A target Debye temperature among crystals that contain nickel

Which of 14 crystals that contain nickel has a Debye temperature of 353.8 K, to within 10.0 K? The Debye temperature is calculated with HSE06 in the unnamed plane-wave code, one candidate at a time.

From earlier calculations, the candidates have the following values of mean nearest-neighbour distance.

| candidate | structure | mean nearest-neighbour distance (Å) |
|---|---|---|
| Sr2NiCuAs2 | P-6m2 | 2.67 |
| GaNi5P | P4/mmm | 2.29 |
| Al2CoNi | Heusler | 2.49 |
| ZrNiGe | half-Heusler | 2.53 |
| ZrTi3Ni4Ge4 | P-43m | 2.44 |
| InNi4Ge3 | Im-3m | 2.58 |
| Al2NiAg | Heusler | 2.63 |
| Ti6Co2NiW3 | Cmmm | 2.62 |
| NiIrSi2 | Pmc2_1 | 2.32 |
| Nb2NiSi2 | Immm | 2.41 |
| NiGe2 | fluorite | 2.46 |
| Al4Ni3Rh | P4/mmm | 2.49 |
| NiPtSi2 | Pmn2_1 | 2.34 |
| Al3Ni4Ge | Im-3m | 2.48 |

Among crystals that contain nickel, a larger mean nearest-neighbour distance has mostly gone with a lower Debye temperature in earlier results. The search uses this as a guide, within crystals that contain nickel. Al2CoNi is calculated first and gives 593.9 K. Since the value is too high, Sr2NiCuAs2 is chosen for its larger mean nearest-neighbour distance of 2.67 Å. Its result is 303.2 K. Linear estimate from the last two results: a mean nearest-neighbour distance of about 2.64 Å. The closest remaining candidate is Al2NiAg, at 2.63 Å. It gives 359.3 K. Having found the crystal that meets the target, the search stops after three runs.